The target is a shear modulus of 22.55 GPa for CdTe (zinc blende), with a tolerance of 0.50 GPa. The share of Cd replaced by Zn is varied between runs, each calculated with LDA in the unnamed plane-wave code. At settings other than 0, 25, 50, 75 and 100 %, no runs could be done.

A first run is made at 50 %. It gives 19.66 GPa.

This value is too low. Since a single run does not indicate in which direction to proceed, a second run is made at 100 %. It gives 26.24 GPa.

By a linear estimate based on the last two runs, the target lies at about 72 %. The next run is therefore at 75 %, with the result 22.46 GPa.

This lies within the tolerance, and the search ends after three runs.